## GeO2 (rutile): density against pressure

This search varies the pressure for GeO2 (rutile). The target is a density of 6.368 g/cm³, give or take 0.010 g/cm³. The calculations use rigid-ion Morse in LAMMPS. Calculations can be done for 0, 5, 10 and 15 GPa and for no other setting.

The first run, at 0 GPa, gives 6.159 g/cm³. The current value is too low. The next setting follows from physics, because pressure raises the density. We choose 10 GPa. It yields 6.365 g/cm³. This is close enough to the target of 6.368 g/cm³. The search is complete.